Setting the thickness of a film with (100) faces to reach a chosen electron affinity in AlInP2 (P-4m2)

The aim is to find the thickness of a film with (100) faces that gives AlInP2 (P-4m2) an electron affinity of 4.522 eV, to within 0.020 eV. We run calculations with PBEsol in GPAW 26.7.0 to find it. Only the following settings are possible for the runs: 6, 10, 14 and 18 Å.

We begin with a run at 14 Å. It gives 4.466 eV.

This is below the target. We cannot yet tell which way to move. A second run at 10 Å gives 4.517 eV.

That is close enough to the target of 4.522 eV. The search stops here.